I have 8 crystals of space group Pmm2 to choose from and want one with a transverse speed of sound of 2.04 km/s, within 0.06 km/s. The transverse speed of sound is calculated with MACE-MPA-0+D3(BJ) in MACE, candidate by candidate. I do not need to calculate the mean atomic mass. It is known for all candidates and listed here.

<table>
<tr><th>candidate</th><th>mean atomic mass (u)</th></tr>
<tr><td>BaSn2PbO6</td><td>68</td></tr>
<tr><td>Al2In2Bi3P</td><td>118</td></tr>
<tr><td>Al2In2Sb3P</td><td>85</td></tr>
<tr><td>BaSrZrTiO6</td><td>46</td></tr>
<tr><td>BaHf2PbO6</td><td>80</td></tr>
<tr><td>SrHgPBr</td><td>100</td></tr>
<tr><td>Al2In2As3P</td><td>67</td></tr>
<tr><td>AlGaIn2Sb3As</td><td>96</td></tr>
</table>

Within crystals of space group Pmm2, the earlier data show that a higher mean atomic mass usually means a lower transverse speed of sound. This guides which crystal I look at next. My first calculation is for Al2In2Sb3P, and it gives 2.12 km/s. To bring the value down, I go to a crystal with a higher mean atomic mass: AlGaIn2Sb3As (96 u). It gives 2.00 km/s. This is the crystal I was looking for, so the search ends here.